The task is to find the share of Zn replaced by Cd at which ZnS (wurtzite) has a density of 4.855 g/cm³, within 0.040 g/cm³. I use Stillinger-Weber in LAMMPS for the calculations. You can choose among 0, 33.3, 66.7, 83.3 and 100 %, since these are the settings at which runs can be done.

Starting at 0 %, I obtain 4.097 g/cm³. Because the first setting was already the last one available in its direction, a value that is too low leaves me with one side to search. I pick 66.7 % and obtain 4.640 g/cm³.

A straight line through the last two runs reaches the target at about 93 %. The nearest setting available is 100 %, and it gives 4.830 g/cm³. This meets the target of 4.855 g/cm³ within the tolerance, and the search stops.